Using PBE in VASP 6.6.1, we calculate the density of 12 crystals of two elements one at a time until one comes to 5.458 g/cm³, within 0.200 g/cm³.

For each candidate the mean atomic mass is known in advance, as shown in the following table.

| candidate | structure | mean atomic mass (u) |
|---|---|---|
| Pb2C | antifluorite | 142.14 |
| NbP | I4_1md | 61.94 |
| AlH2 | Pmmm | 9.67 |
| TaIn4 | Im-3m | 128.05 |
| AlAs5 | P-3m1 | 66.93 |
| Sb5S2 | C2/m | 96.13 |
| MgI | WC type | 75.60 |
| SiCl | P4/mmm | 31.77 |
| Ni2Si | Pnma | 48.49 |
| CdCl | I4_1/amd | 73.93 |
| ZnBr | rock salt | 72.64 |
| Al2O3 | Immm | 20.39 |

Among crystals of two elements, a higher mean atomic mass has mostly gone together with a higher density in earlier results, and we use this to choose. We start with AlAs5, whose density comes out as 4.641 g/cm³. That is too low, so next we take a crystal with a higher mean atomic mass: MgI, whose mean atomic mass is 75.60 u. It gives 4.008 g/cm³. Here the rule of thumb fails, since MgI moves the result away from the target. We bear in mind that the mean atomic mass is not all that counts and continue. To bring the value up, we pick Sb5S2, whose mean atomic mass of 96.13 u is higher. This yields 5.398 g/cm³. This result is within the tolerance of the target value, so the search stops, having needed three runs.